Target: a density of 6.000 g/cm³, within 0.100 g/cm³. Candidates: 9 crystals of space group P6_3/mmc that contain tellurium. Method: LDA in VASP 6.6.1, one crystal per run.

The candidates and their known mean atomic mass are listed below.

```
candidate,mean atomic mass (u)
GaTe,99
ZnTe,96
InTe,121
SmTe,139
HgTe,164
K2Te,69
AlInTe3,105
CdTe,120
TaTe2,145
```

In earlier results for crystals of space group P6_3/mmc that contain tellurium, candidates with a higher mean atomic mass mostly showed a higher density. That trend guides the selection here.

1. Starting with GaTe, we obtain 5.676 g/cm³.
2. Since the value is too low, the next choice is AlInTe3, whose mean atomic mass of 105 u is higher. It yields 5.745 g/cm³.
3. According to a straight line through the two most recent results, the target corresponds to a mean atomic mass of about 127 u. The candidate closest to this value is InTe, with 121 u, and it produces 5.932 g/cm³.

That meets the requirement, and this crystal is the one the search was after. The search took three runs.